The task is to find the biaxial strain in the (001) plane at which Zn2AgAu (Heusler) has a minimum optical phonon frequency of 90.09 cm⁻¹, to within 0.50 cm⁻¹. Calculations with PBEsol, performed in the unnamed code, provide the answer. The setup permits calculations at 0, +0.8, +1.6 and +2.4 %, and no other values can be chosen.

Starting at 0 %, the value comes out as 99.73 cm⁻¹. An initial value above the target, obtained at the limit of the range, left settings on only one side to try. Next was +1.6 %: 94.06 cm⁻¹. A straight line through the last two runs reaches the target at about +2.72 %. The nearest available setting is +2.4 %, which gives 90.28 cm⁻¹. This result lies within the tolerance of the target, and the search ends here.